For Mo (bcc) I look for the strain along [110] under uniaxial stress that brings the Drude plasma energy to 8.734 eV within 0.007 eV. The runs are r2SCAN calculations done in the unnamed plane-wave code. Only the settings -1, -0.5, 0, +0.5 and +1 % are open to calculation.

At 0 % the result is 8.683 eV. The value is below the target. A single run does not tell me the direction, so I try +0.5 % next and get 8.639 eV. A linear estimate from the last two runs puts the target near −0.58 %. I run at −0.5 %, the closest available setting, and get 8.710 eV. A straight line through the last two runs reaches the target at about −0.84 %. The nearest setting available is −1 %, which gives 8.734 eV. With this value inside the tolerance, the search is complete after four runs.

All runs mentioned above appear in the following table in the order of their making.

```
strain (%)	Drude plasma energy (eV)
0	8.683
0.5	8.639
-0.5	8.710
-1	8.734
```